At which pressure does the lattice parameter a of Co3IrMo4 (Pmm2) come to 4.2551 Å, within 0.0010 Å? This is determined here by calculations with PBEsol, carried out in VASP. Only the settings 0, 2, 4 and 6 GPa were available for the runs.

The first run, at 0 GPa, gives 4.2736 Å. At this point the result is too high. It is known that pressure usually shortens the lattice parameters. This points the search toward 2 GPa, where the value is 4.2655 Å. According to a straight line through the previous two runs, the target lies at about 4.6 GPa. At 4 GPa, the setting closest to this, the calculation gives 4.2554 Å. This meets the target of 4.2551 Å within the tolerance, so the search stops after three runs.